For CdPbTeSe (R3m), we look for the pressure that brings the density to 8.0 g/cm³, allowing a tolerance of 0.1 g/cm³. Each run is a calculation with MACE-MPA-0 in MACE. The calculations are limited to a fixed set of settings, namely 0, 2, 4 and 8 GPa, and no values in between are available.

We begin at 0 GPa and obtain 7.4 g/cm³. The value so far is too low. Since pressure raises the density, the next setting should lie on the side this indicates, and so we take 2 GPa, which gives 7.8 g/cm³. We are closer, though not yet there. Continuing to 4 GPa, we find 8.0 g/cm³. That meets the tolerance, and we can stop after three runs.